Finding the pressure that gives W2TeSe3 (P3m1) a chosen volume per atom

The target is a volume per atom of 21.668 Å³ for W2TeSe3 (P3m1). A deviation of up to 0.100 Å³ is acceptable. We change the pressure and calculate with rev-vdW-DF2 in VASP. Only the following settings can be chosen for a run: 0, 2, 4 and 8 GPa.

First we try 8 GPa. We obtain 19.380 Å³. The current value is too low. Here the physics helps, since pressure lowers the volume per atom. The next setting is therefore 4 GPa. It gives 20.269 Å³. A linear estimate from the last two runs points to about −2.3 GPa. We cannot use that exact value. The closest setting is 0 GPa, and it gives 21.735 Å³. This value lies within the tolerance. The search ends after three runs.

Every run we made so far appears in the table below. The runs are listed from first to last.

<table>
<tr><th>pressure (GPa)</th><th>volume per atom (Å³)</th></tr>
<tr><td>8</td><td>19.380</td></tr>
<tr><td>4</td><td>20.269</td></tr>
<tr><td>0</td><td>21.735</td></tr>
</table>